The question is which biaxial strain in the (001) plane brings the minimum direct gap of C (diamond) to 4.9 eV, within 0.1 eV. Calculations with r2SCAN in Quantum ESPRESSO answer it. The structures were relaxed beforehand with PBEsol. Runs are possible only at 0, +1.2, +2.4 and +3.6 %.

At 0 %, the first result is 5.9 eV.

The first setting lay at the edge of the range. The resulting value was too high. The search could only continue in one direction. It continued with +1.2 %. The value there is 5.5 eV.

The result moved toward the target but did not reach it. A further step, to +3.6 %, gives 4.9 eV.

This meets the target of 4.9 eV within the tolerance. The search stops after three runs.